This section looks for an ionisation energy of 6.10 eV, within 0.10 eV, among 13 films with (001) faces. We compute the ionisation energy of each candidate separately, with PBEsol in VASP 6.6.1. For each candidate, the mean nearest-neighbour distance is known from earlier work. The table collects these results.

```
candidate        crystal structure                    film  mean nearest-neighbour distance (Å)
Mg2PbSe3(001)                    –  9 Å, Mg at the surface                                2.829
HfTiO4(001)                   P2/c                   7.6 Å                                1.939
LiGaO2(001)               I4_1/amd                   4.3 Å                                1.991
Al2Ge2O7(001)                 C2/c                   9.1 Å                                1.748
ZnSb2O6(001)              P4_2/mnm                   4.7 Å                                1.899
Zr3Si3S4O8(001)                  –   8 Å, S at the surface                                1.840
NaBiF6(001)                  Fm-3m                  13.0 Å                                2.045
Ag2CO3(001)                 P2_1/m                   9.8 Å                                1.564
BiPO4(001)                    Cmcm                  10.8 Å                                1.676
TiO2(001)                 P4_2/mnm                   4.4 Å                                1.865
YAsO4(001)                  I4_1/a                   8.4 Å                                1.812
Sc2GaN3(001)                I4/mmm                  19.7 Å                                2.130
TiGeO4(001)                P-42_1m                  11.8 Å                                1.851
```

For films with (001) faces, a larger mean nearest-neighbour distance mostly goes with a lower ionisation energy. The search uses this trend to pick candidates. The first candidate is ZnSb2O6(001). Its ionisation energy comes out at 7.09 eV. The result is too high. We turn to a larger mean nearest-neighbour distance and choose Sc2GaN3(001) (2.130 Å). It yields 3.51 eV. A straight line through the last two results puts the target at a mean nearest-neighbour distance of about 1.963 Å. Of the crystals left, HfTiO4(001) comes nearest, with 1.939 Å. It gives 6.07 eV. This is the crystal that was sought.